Among 11 crystals that contain gallium, one is wanted with a volume per atom of 19.8 Å³, give or take 0.7 Å³. The volume per atom comes from PET-MAD-S 1.6 calculations in UPET, run for one candidate at a time. The table below gives the known mean atomic mass for each candidate.

<table>
<tr><th>candidate</th><th>structure</th><th>mean atomic mass (u)</th></tr>
<tr><td>GaAl3As4</td><td>Cm</td><td>56.3</td></tr>
<tr><td>Al2GaSb2P</td><td>Cm</td><td>66.4</td></tr>
<tr><td>ScGaO3</td><td>R3</td><td>32.5</td></tr>
<tr><td>BaCaGa4P4</td><td>P-3m1</td><td>58.0</td></tr>
<tr><td>Ti2Ga</td><td>P6_3/mmc</td><td>55.2</td></tr>
<tr><td>Al3GaSb3As</td><td>R3m</td><td>73.9</td></tr>
<tr><td>GaInAu2S6</td><td>P1</td><td>77.1</td></tr>
<tr><td>Ga4AsPN2</td><td>I-42m</td><td>51.6</td></tr>
<tr><td>Sc5GaN6</td><td>P2/m</td><td>31.5</td></tr>
<tr><td>Ga3In2As3N2</td><td>Imm2</td><td>69.2</td></tr>
<tr><td>GaIn3Sb4</td><td>P-43m</td><td>112.7</td></tr>
</table>

For crystals that contain gallium, earlier results point to a simple pattern: the mean atomic mass and the volume per atom tend to rise together. A higher mean atomic mass mostly means a larger volume per atom, and the choice follows from that. Starting with GaIn3Sb4, the calculation gives 33.4 Å³. Too high. Moving to a lower mean atomic mass, the next choice is Ga3In2As3N2 (69.2 u), which yields 19.5 Å³. The answer is Ga3In2As3N2, at 19.5 Å³. It took two runs to get there.